Among 14 crystals that contain dysprosium, one with a density of 10.4 g/cm³, within 0.1 g/cm³, is sought. Candidates are calculated one at a time with SevenNet-l3i5 in SevenNet. Already known for each candidate is the mean atomic mass, listed as follows.

| candidate | structure | mean atomic mass (u) |
|---|---|---|
| Dy2CF2 | P-3m1 | 75.0 |
| DyLuPt2Bi2 | P-4m2 | 190.9 |
| DyBi2O4F | P4/mmm | 82.9 |
| DyAs | rock salt | 118.7 |
| DyFeCo4 | P-6m2 | 75.7 |
| DyBi2ClO4 | P4/mmm | 85.0 |
| LiDy4Cd2Re | R-3m | 133.5 |
| NaDyPd6O8 | Pm-3 | 59.5 |
| DyBi2BrO4 | P4/mmm | 90.5 |
| BaSrDyTaO6 | F-43m | 66.4 |
| LiDy4Cd2Fe | R-3m | 117.2 |
| LaDyNi2C4 | Amm2 | 58.4 |
| LiDy4MnCd2 | R-3m | 117.1 |
| DyPdBi | half-Heusler | 159.3 |

Earlier results for crystals that contain dysprosium show that those with a higher mean atomic mass mostly have a higher density. The choice of candidate follows this rule.

1. The calculation for LiDy4MnCd2, taken first, yields 7.6 g/cm³.
2. Since the result is too low, DyLuPt2Bi2 is taken next, with its higher mean atomic mass of 190.9 u. It gives 12.6 g/cm³.
3. A straight line through the last two results puts the target at a mean atomic mass of about 158.4 u. Of the crystals left, DyPdBi comes nearest, at 159.3 u, and gives 10.4 g/cm³.

This is the crystal in question, and no further candidates need be examined.